**Searching among crystals of space group R-3m for a target band gap**

Among 9 crystals of space group R-3m, we look for one with a band gap of 3.29 eV, within 0.20 eV. Each candidate is calculated in turn, using MN12-SX in VASP 6.6.1. Before these calculations, the structures were relaxed using r2SCAN, which is not the method used for the values here. As a guide, the following table lists the mean atomic mass of each candidate, which is known beforehand.

| candidate | mean atomic mass (u) |
|---|---|
| Zr2Hf2C3N | 74 |
| AlAgO2 | 42 |
| CdCN2 | 38 |
| KN3 | 20 |
| Ta2WB6 | 68 |
| LaAgO2 | 70 |
| GaAgO2 | 52 |
| YSc2In2N5 | 48 |
| Sc2GaIn2N5 | 46 |

The choice is guided by what earlier results show for crystals of space group R-3m, namely that a higher mean atomic mass mostly comes with a smaller band gap.

The search begins with GaAgO2, which gives 2.09 eV. That is too low, so next we take a crystal with a lower mean atomic mass: AlAgO2, whose mean atomic mass is 42 u. It gives 2.97 eV. The linear estimate from the last two results places the target near a mean atomic mass of 38 u. The closest remaining candidate is CdCN2, at 38 u, which yields 3.29 eV. That matches 3.29 eV within the tolerance, so this crystal is the one sought, found after three runs.